At which biaxial strain in the (001) plane does the Fermi velocity of TaNbRu2 (P4/mmm) reach 3.73 ×10⁵ m/s, within 0.03 ×10⁵ m/s? I answered this with PBEsol+SOC calculations in VASP 6.6.1. I used structures that had already been relaxed with PBEsol. I have 0, +0.75, +1.5 and +2.25 % to choose from when setting up runs, and nothing in between.

At 0 % the result is 3.90 ×10⁵ m/s. The next run uses +1.5 % and gives 3.56 ×10⁵ m/s. I chose it because the first run, made at the extreme setting, gave a result that was too high, so only settings on one side were left. From a linear estimate over the last two runs, the target should be near +0.75 %. The nearest setting I can use is +0.75 %: 3.75 ×10⁵ m/s. This meets the target of 3.73 ×10⁵ m/s within the tolerance, and I stopped after three runs.

For reference, I have collected all of these runs below in the order I ran them.

| strain (%) | mean Fermi velocity (×10⁵ m/s) |
|---|---|
| 0 | 3.90 |
| 1.5 | 3.56 |
| 0.75 | 3.75 |